Calculations with PBE0@PBE in GPAW were used to find the strain along [010] under uniaxial stress giving Y4AsClO4 (P2/m) a minimum direct gap of 2.74 eV, within 0.01 eV. These calculations used structures relaxed previously with r2SCAN. No runs were possible between or beyond the listed settings, which were -1, -0.5, 0, +0.5 and +1 %.

The search began at 0 %, which gave 2.70 eV. The result fell short of the target, but a single run gave no direction. A second run at +0.5 % gave 2.74 eV. That met the target of 2.74 eV within the tolerance, so the search stopped.